### Searching among crystals of space group Pm that contain selenium for a given minimum direct gap

Which of 8 crystals of space group Pm that contain selenium has a minimum direct gap of 0.15 eV, within 0.01 eV? The minimum direct gap is calculated with PBE+D3(BJ) in CP2K, one candidate at a time. The mean atomic mass of each candidate is already known:

```
candidate      mean atomic mass (u)
AlGaIn2Te2Se2                 92.44
Sb4Te4SeS                    110.85
BiSb3Te2Se4                  114.53
Cd4TeSeS2                     90.04
Cd3HgSe4                     106.71
Zn3HgSe4                      89.08
Zn4Te2SeS                     78.47
In4SeS3                       79.30
```

Guide for the choice: in earlier results for crystals of space group Pm that contain selenium, the minimum direct gap was mostly smaller where the mean atomic mass was higher. First run: Zn3HgSe4, giving 0.43 eV. Too high, so next comes a crystal with a higher mean atomic mass: AlGaIn2Te2Se2, at 92.44 u. It gives 0.23 eV. The result is above the target. We move to a higher mean atomic mass and take Cd3HgSe4 (106.71 u), which gives 0.15 eV. The crystal fits the target 0.15 eV. The search is finished.